### Crystals of four elements: looking for a given formation energy

Using HSE06 in VASP, we calculate the formation energy of candidates from a set of 14 crystals of four elements, one at a time, until one lies within 0.10 eV/atom of -2.57 eV/atom.

We start from the mean nearest-neighbour distance of each candidate, which earlier calculations provide. The table shows the values.

```
candidate	mean nearest-neighbour distance (Å)
Be2SiGeP4 (I-4)	2.1928
Al4GaAs3P2 (I-4m2)	2.4137
Sr2TaAlO6 (Fm-3m)	2.0888
TaNbIn2O8 (P2)	1.9539
Ga2CuAgO4 (P-6m2)	1.9573
Li2Ga2TeO3 (C2)	1.9497
Ga6SbAs4P (P3m1)	2.4547
Sc4Cu3AgO8 (R-3m)	1.9428
Sr2HfTiO6 (P4/mmm)	2.1306
In4GeP2Te (I-42m)	2.6277
Zn2GaAgS4 (Ama2)	2.3209
Mg2Zn2SeS3 (R3m)	2.4067
Ba2ScRuO6 (Fm-3m)	2.1511
ZnCdSn2Sb4 (I-4)	2.7274
```

Among crystals of four elements, a larger mean nearest-neighbour distance mostly goes with a higher formation energy, according to earlier results. That helps us decide which candidate to try.

The search begins with Ga6SbAs4P. Its formation energy is -0.40 eV/atom.

To bring the result down, we choose Ga2CuAgO4, whose mean nearest-neighbour distance of 1.9573 Å is smaller. Its result is -1.39 eV/atom.

Too high. We pick Sc4Cu3AgO8, whose mean nearest-neighbour distance is smaller at 1.9428 Å, and obtain -2.53 eV/atom.

Its value is close enough to -2.57 eV/atom, which makes it the crystal we wanted. The search took three runs.